**Identifying a crystal with a given band gap among crystals of space group P2**

Which of 8 crystals of space group P2 has a band gap of 4.65 eV (tolerance 0.10 eV)? Candidates are evaluated sequentially with rSCAN in VASP 6.6.1.

Previously calculated volumes per atom for all candidates are as follows.

```
candidate  volume per atom (Å³)
MgZnMo2O8                  10.8
GeSn3O8                    11.1
LuScTa2O8                  12.1
MgZnTe2O8                  11.0
YScTa2O8                   12.2
LaScTa2O8                  12.8
MgZnW2O8                   10.9
ScTa2AlO8                  10.8
```

For crystals of space group P2, a larger band gap is mostly found together with a larger volume per atom, according to earlier results. Candidates are chosen accordingly.

For MgZnW2O8, the first candidate, the calculated band gap is 3.42 eV. The result is too low. Next is a crystal with a larger volume per atom: YScTa2O8, with 12.2 Å³. It gives 4.67 eV. As this result lies within tolerance of the target value, this crystal is the one sought.